## Finding the strain along [100] under uniaxial stress at which La2MgTiO6 (P2_1/c) reaches the wanted volume per atom

You want to know what strain along [100] under uniaxial stress brings the volume per atom of La2MgTiO6 (P2_1/c) to 12.788 Å³, give or take 0.008 Å³. I find out with PBE in CP2K. Keep in mind that the setup allows 0, +1, +2 and +3 % and nothing else.

The first result, at 0 %, is 12.631 Å³.

The value so far is too low. Since stretching a crystal usually gives it more volume, I move to +1 %, which gives 12.679 Å³.

A straight line through the last two results points to about +3.3 %. I run +3 %, the closest setting available, and it gives 12.784 Å³.

This lies within the tolerance, so I stop the search.